Tuning the volume per atom of Ge (diamond) through the share of Ge replaced by Sn

The aim is to find the share of Ge replaced by Sn that brings the volume per atom of Ge (diamond) to 27.4 Å³ within 0.6 Å³. We calculate this with rVV10 in the unnamed code. We compute this quantity only at 0, 25, 50, 75 and 100 %.

A first calculation at 100 % gives 37.3 Å³. The search starts at one end of the range, where the value turns out too high. The remaining settings all lie on one side, and the run with 50 % returns 30.6 Å³. Drawing a straight line through the two latest results places the target at about 26 %. At the nearest setting, 25 %, we find 27.5 Å³. This run satisfies the tolerance and completes the search.